We want the biaxial strain in the (001) plane that brings the mean nearest-neighbour distance of CdCu2SnTe2S2 (Fmm2) to 2.4679 Å, with a tolerance of 0.0010 Å. To find it, we run calculations with r2SCAN in the unnamed code at several settings. Only the settings 0, +1, +2 and +3 % are open to us, so we work with these.

As a starting point we take 0 %, which gives 2.4506 Å. With the result too low, we use a piece of physics: stretching a crystal usually moves its atoms apart. That puts the next setting at +2 %, and the calculation gives 2.4686 Å.

This meets the target of 2.4679 Å within the tolerance, which took two runs in all. To hit 2.4679 Å exactly, interpolation between the runs suggests a setting of about +1.92 %.